The task is to find which of 9 cadmium-doped crystals has a substitution energy of 3.10 eV, within 0.10 eV. The substitution energy is calculated with SevenNet-l3i5 in SevenNet, one candidate at a time.

The following table gives, for each candidate, the change in volume per atom obtained in earlier calculations.

| candidate | crystal structure | defect | change in volume (%) |
|---|---|---|---|
| AlInAs2 | P-4m2 | Cd-doped, cell of 32 atoms | -0.3 |
| Ga2Se3 | Cc | Cd-doped, cell of 50 atoms | 0.6 |
| AlIn3N4 | P-43m | Cd-doped, cell of 32 atoms | 3.0 |
| SrAgAs | P6_3/mmc | Cd-doped, cell of 24 atoms | 1.4 |
| AlRu | CsCl type | Cd-doped, cell of 32 atoms | 1.9 |
| V3Al | Pm-3n | Cd-doped, cell of 32 atoms | 1.4 |
| InGaZnO4 | R3m | Cd-doped, cell of 28 atoms | 3.6 |
| Al4CuPt | P4/mmm | Cd-doped, cell of 24 atoms | 2.9 |
| Al2CoRu | Heusler | Cd-doped, cell of 32 atoms | 1.5 |

In earlier results for cadmium-doped crystals, the crystals whose change in volume per atom is larger mostly have a substitution energy that is higher. This trend guides the choice. The search starts with Cd-doped AlInAs2. Its substitution energy is 0.17 eV. Too low. Following the rule of thumb, we choose Cd-doped AlRu, whose change in volume per atom of 1.9 % is larger, and find 3.14 eV. With this, the crystal that matches the target of 3.10 eV has been found.